**A crystal with a set volume per atom, chosen from crystals that contain bismuth**

Among 10 crystals that contain bismuth, the aim is to find a crystal with a volume per atom of 38.14 Å³, within 0.90 Å³. The calculations use PBE in the unnamed plane-wave code and treat one candidate at a time. The table below gives the known mean atomic mass of each candidate.

| candidate | mean atomic mass (u) |
|---|---|
| Si2Bi (P6_3/mmc) | 88.4 |
| In3BiSb2 (P3m1) | 132.8 |
| Si3Bi2TeSe2 (P4/mmm) | 98.5 |
| BiVO4 (I4_1/amd) | 54.0 |
| TaBi2O5 (Cmcm) | 84.9 |
| GaBiTe2Se (P4/mmm) | 122.6 |
| Ga3BiO4 (I-42m) | 60.3 |
| Sr3BBi (Pm-3m) | 96.5 |
| Na3CuBi (Pm-3m) | 68.3 |
| BiAs (zinc blende) | 142.0 |

Since earlier results for crystals that contain bismuth show a higher mean atomic mass mostly going with a larger volume per atom, the mean atomic mass is used to guide the choice.

1. Starting with TaBi2O5, the calculation gives 16.74 Å³.
2. This is below the target, and BiAs is chosen next for its higher mean atomic mass of 142.0 u. It yields 37.69 Å³.

This matches the target of 38.14 Å³, so the search stops with this crystal.